The task: find, among 13 crystals that contain aluminium, a crystal whose minimum direct gap comes within 0.20 eV of 3.80 eV. VASP computes one candidate after the other with G0W0@PBE. We take the structures as relaxed with PBEsol and do not relax them again.

The mean atomic mass of every candidate is already known, as the table below lists.

```
candidate,structure,mean atomic mass (u)
ScAlO3,Cm,23.99
AlGa3AsP3,R3m,50.50
Al2InN3,Immm,35.13
Al3SbAs2,I-4m2,58.76
TaAlO4,I-4m2,45.32
Al3SbAs2,Imm2,58.76
Al2O3,R3m,20.39
Al2CS,P3m1,24.51
LaScAl2O6,R3,33.38
Al2SbP,P-4m2,51.67
YAlInN3,P2_1,45.45
AlGaPN,Cm,35.42
Al2Ga2SbAsP2,Cm,56.51
```

Earlier data on crystals that contain aluminium suggest that the mean atomic mass and the minimum direct gap move apart: a higher mean atomic mass mostly comes with a smaller minimum direct gap. The choice of candidates follows this. The search starts with AlGaPN. Its minimum direct gap is 0.95 eV. The result falls short. The next candidate, ScAlO3, has a lower mean atomic mass of 23.99 u and yields 6.74 eV. A linear estimate from the last two results points to a mean atomic mass near 29.79 u. The closest candidate left is LaScAl2O6, at 33.38 u, which yields 7.10 eV. Against expectation, LaScAl2O6 takes the result further from the target. The mean atomic mass clearly does not settle everything, and the search goes on. To bring the value down, we try Al2InN3, with a mean atomic mass of 35.13 u, which is higher. It returns 3.66 eV. With that, the search finds its crystal and ends.